This search looks for the biaxial strain in the (001) plane giving Ge4Se3S (Pm) a density of 4.976 g/cm³, with a tolerance of 0.008 g/cm³. Each run is a rev-vdW-DF2 calculation in VASP 6.6.1. We can run at -1, -0.5, 0, +0.5 and +1 % and at no other settings.

The first run, at 0 %, gives 5.060 g/cm³.
+0.5 % was chosen next because stretching a crystal usually lowers its density and the last value was too high. It comes out at 5.020 g/cm³.
The last two runs, joined by a straight line, point to roughly +1.05 %. Running at +1 %, the nearest available, gives 4.981 g/cm³.
That is within the tolerance of the target, so the search stops here after three runs.